## Adjusting the biaxial strain in the (0001) plane to obtain the required strain normal to the plane in MoSe2 (R3m)

The aim is to find the biaxial strain in the (0001) plane at which the strain normal to the plane of MoSe2 (R3m) reaches -1.190 %, to within 0.100 %. This is answered with LDA calculations in GPAW. It should be borne in mind that the workflow permits runs at -1.5, -0.75, +0.75 and +1.5 % alone.

A first calculation at +0.75 % returns -0.595 %.

It is known that a crystal that is stretched in a plane usually gets thinner across it. With the present value too high, the search therefore moves to +1.5 %, which returns -1.155 %.

The target is reached to within tolerance, and the search ends.